# Tuning the density of CrMoSe6 (Pm) by pressure

The question here is the pressure at which the density of CrMoSe6 (Pm) comes to 5.3 g/cm³, within 0.1 g/cm³. It is answered by calculations with rVV10 in the unnamed plane-wave code. Calculations can be done at 0, 1.5, 3 and 4.5 GPa and at no other setting.

A first calculation at 0 GPa yields 4.4 g/cm³. It is known that pressure raises the density. With the current value too low, the search continues at 1.5 GPa, which yields 4.8 g/cm³. The last two runs, joined by a straight line, point to about 3.4 GPa. At 3 GPa, the nearest setting available, the result is 5.1 g/cm³. A linear estimate from the last two runs puts the target at about 4.0 GPa. The nearest available setting, 4.5 GPa, gives 5.3 g/cm³. With this value the target of 5.3 g/cm³ is met, and no further run is needed.